Using PBE in CP2K 2026.2, we go through 10 crystals of space group I2_12_12_1 one by one, looking for a band gap of 2.59 eV within 0.06 eV.

Earlier calculations give the volume per atom of each candidate, listed below.

```
candidate	volume per atom (Å³)
MgGeAsP	24.3
LaTiNO2	12.5
HfSiGeN4	11.5
AlGaAsP	22.3
LaTiSe2N	20.4
GaCuPCl	21.9
Al4AsP3	21.5
ZnGeAsP	22.2
GaAuAsCl	28.0
ZrHfSiN4	12.5
```

In earlier results for crystals of space group I2_12_12_1, the ones whose volume per atom is larger mostly have a band gap that is smaller, so the volume per atom is a useful guide here.

We start with AlGaAsP, which gives a band gap of 1.30 eV. Too low a value calls for a smaller volume per atom. The candidate LaTiNO2, with 12.5 Å³, is calculated next and gives 1.27 eV. The step to LaTiNO2 went against expectations and away from the target. The volume per atom alone does not decide the outcome, and we continue from here. To raise the result, the search moves to a smaller volume per atom, choosing HfSiGeN4 (11.5 Å³). Its result is 2.61 eV. That fits the target of 2.59 eV, so this crystal is the answer.